## Finding the pressure that gives LaP (rock salt) the wanted Poisson's ratio

The aim is to find the pressure at which LaP (rock salt) reaches a Poisson's ratio of 0.277, to within 0.002. We use PBEsol calculations, run in VASP. The settings we can compute are limited to 0, 2, 4, 6 and 8 GPa.

The first run, at 6 GPa, gives 0.286. The value is too high. With a single run we cannot yet tell the direction, so the next run is at 2 GPa, which gives 0.264. A straight line through the last two runs reaches the target at about 4.4 GPa. The nearest available setting is 4 GPa, which gives 0.276. That is inside the tolerance for a target of 0.277, so we stop after three runs.